Which of the single layers that contain bromine reaches the wanted band gap

The aim here is to find which of 15 single layers that contain bromine has a band gap of 0.46 eV within 0.10 eV, calculating the band gap with PBEsol in GPAW for one candidate at a time. For each candidate, the mean nearest-neighbour distance is already known from previous calculations and is shown below.

| candidate | mean nearest-neighbour distance (Å) |
|---|---|
| CrSBr | 2.401 |
| Y4C4IBr3 | 2.183 |
| Bi2Br3Cl3 | 2.766 |
| ZnHgBr4 | 2.646 |
| AgSbBr4 | 2.796 |
| CrCoS2Br2 | 2.325 |
| Mg2IBr3 | 2.655 |
| HfPbPBr | 2.637 |
| Zr4BrN4Cl3 | 2.295 |
| Cr3CoS4Br4 | 2.347 |
| CrBr2Cl | 2.405 |
| VBrN | 2.151 |
| ScSb2Se4Br | 2.629 |
| ZnFePBr | 2.377 |
| FeCoPBr | 2.195 |

Earlier results for single layers that contain bromine show that those with a larger mean nearest-neighbour distance mostly have a larger band gap, and this guided the choice of candidates.

The first calculation, for Cr3CoS4Br4, gives a band gap of 0.00 eV.

To raise the value, the search moves to a larger mean nearest-neighbour distance and takes CrBr2Cl (2.405 Å), which gives 1.55 eV.

Drawing a straight line through the last two points gives a mean nearest-neighbour distance of roughly 2.364 Å for the target, and the nearest remaining candidate, ZnFePBr (2.377 Å), yields 0.00 eV.

Since the result lies below the target, the next candidate has a larger mean nearest-neighbour distance. It is CrSBr, at 2.401 Å, and it gives 0.44 eV.

This crystal meets the target within the tolerance and ends the search.